At what share of Ag replaced by Li does the band gap of Cu2Ag3Cl5 (C2/m) come to 1.1 eV, within 0.1 eV? To answer this, we carried out PBEsol calculations with VASP. Runs could be performed only at 0, 33.3, 66.7 and 100 %.

The first run, at 100 %, gives 1.6 eV.

Because the first run was made at an extreme setting and its value came out too high, the search can move in one direction only. With 33.3 %, the result is 0.8 eV.

The linear estimate based on the last two runs is about 58 %. At 66.7 %, the nearest setting available, the result is 1.1 eV.

This is within the tolerance, so the search is complete.